# Finding the share of Si replaced by C at which Si3GeSn2N8 (Pm) reaches a target lattice parameter c

At which share of Si replaced by C does the lattice parameter c of Si3GeSn2N8 (Pm) reach 7.75 Å, within 0.05 Å? This question is answered by calculations with PBE in Quantum ESPRESSO 7.5. Runs are available at 0, 33.3, 66.7 and 100 % and at no other settings.

The run at 0 % serves as a starting point and gives 8.09 Å. An initial value above the target, obtained at the limit of the range, left settings on only one side to try. Next was 66.7 %: 7.77 Å. The result falls within the tolerance, and the search stops after two runs.